The aim is to find which of 11 crystals of space group P3m1 that contain silver has a maximum zone-centre phonon frequency without LO shift of 198.03 cm⁻¹, to within 5.00 cm⁻¹. The maximum zone-centre phonon frequency without LO shift is calculated for one candidate at a time with PBEsol in the unnamed plane-wave code.

The candidates and their mean nearest-neighbour distance, taken from earlier calculations, are shown below.

```
candidate,mean nearest-neighbour distance (Å)
In2CuAg,2.719
In2Cu3Ag,2.632
CuAgSn3,2.758
CuAgRu,2.614
AgAuPdSn2,2.732
CuAg2Ru,2.646
Cu2AgIr,2.574
Cu2AgRu,2.569
Ga2Cu3Ag,2.575
AlCuAg,2.593
Al2Cu3Ag,2.575
```

The choice is guided by earlier results for crystals of space group P3m1 that contain silver: in these, the maximum zone-centre phonon frequency without LO shift is mostly lower where the mean nearest-neighbour distance is larger.

The search starts with In2Cu3Ag, which gives 215.87 cm⁻¹. This is too high, so a crystal with a larger mean nearest-neighbour distance is tried next: CuAg2Ru, whose mean nearest-neighbour distance is 2.646 Å. It gives 238.69 cm⁻¹. The result for CuAg2Ru moved away from the target, against the rule of thumb, so the mean nearest-neighbour distance is not all that counts. As the result is too high, the search moves to a larger mean nearest-neighbour distance, choosing In2CuAg (2.719 Å). This gives 195.84 cm⁻¹. The search is complete after three runs, as this is the crystal sought.